**Finding a wanted band gap among crystals of three elements**

I sought, among 15 crystals of three elements, a crystal with a band gap of 1.24 eV within 0.20 eV. The band gap was computed with AM05 in VASP, one candidate at a time. The geometries come from an earlier relaxation with PBE. For each candidate the mean atomic mass is already known. It is listed in the following table.

| candidate | structure | mean atomic mass (u) |
|---|---|---|
| SrHfO3 | I4/mcm | 63 |
| TiSiO4 | Cmmm | 23 |
| AlGaO3 | Cm | 29 |
| TaWO4 | Cmmm | 71 |
| TaSbO5 | P2/m | 55 |
| TaNbSe5 | Cm | 96 |
| RuPbS4 | Cmmm | 73 |
| Sc3In2N5 | R-3m | 43 |
| HfTiN | Pmn2_1 | 80 |
| Li2PtSb | F-43m | 83 |
| CrFeNi2 | Pmmm | 56 |
| SrHfO3 | Imma | 63 |
| Ga4Sb3As | Amm2 | 90 |
| GaIn3P4 | Cm | 67 |
| Al3As2P | P3m1 | 44 |

Among crystals of three elements, a higher mean atomic mass has mostly gone together with a smaller band gap in earlier results, and I let this guide my choice.

1. A first calculation, for AlGaO3, gives 2.94 eV.
2. This is too high, so I turned to a crystal with a higher mean atomic mass: CrFeNi2, whose mean atomic mass is 56 u. It gives 0.00 eV.
3. The straight line through the previous two points meets the target at a mean atomic mass near 45 u. I chose Al3As2P, at 44 u, as the nearest remaining candidate and found 1.35 eV.

This crystal is the one sought, and three runs were enough to find it.